# A screen of films with (010) faces for a desired surface energy

The aim is to identify, among 9 films with (010) faces, one with a surface energy of 1.27 J/m² within 0.08 J/m², and to this end the candidates are calculated one at a time with PET-OMat-S in UPET.

The mean nearest-neighbour distance of each candidate, known from earlier calculations, is listed in the following table.

| candidate | crystal structure | film | mean nearest-neighbour distance (Å) |
|---|---|---|---|
| BiSbTe2Se(010) | Cm | 6.4 Å | 2.80 |
| FeNiB2(010) | Pmc2_1 | 11.7 Å | 1.93 |
| ZrHf2MoC4(010) | C2/m | 6.5 Å | 2.10 |
| WP2(010) | C2/m | 4.7 Å | 2.39 |
| InSbTe3(010) | Cc | 12.2 Å | 2.81 |
| GaPd2(010) | Pnma | 8.2 Å | 2.55 |
| CsRbLu2Se4(010) | C2/m | 4.2 Å | 2.93 |
| FeCo(010) | Cmmm | 10.0 Å | 2.43 |
| NiPtSi2(010) | Pmn2_1 | 5.4 Å | 2.33 |

The choice of candidates is guided by earlier results for films with (010) faces, in which the surface energy is mostly lower where the mean nearest-neighbour distance is larger.

Starting with ZrHf2MoC4(010), the calculation gives a surface energy of 2.75 J/m². With the value too high, the next choice is GaPd2(010), which has a larger mean nearest-neighbour distance of 2.55 Å and gives 1.32 J/m². This is accordingly the crystal that the search set out to find.